**Finding the biaxial strain in the (010) plane at which H4C9N2O (C2/m) reaches a set band gap**

Problem: at which biaxial strain in the (010) plane does the band gap of H4C9N2O (C2/m) reach 2.77 eV, within 0.01 eV? Calculations with HSE06+D3 in VASP 6.6.1 answer this. The setting must be one of -2, -1, 0, +1 and +2 %, as no other runs are possible.

A first calculation at -1 % yields 2.83 eV.
Too high so far. A second run at -2 %, needed to see the direction, gives 2.77 eV.
Here the result meets the target of 2.77 eV within the tolerance, and the search is finished.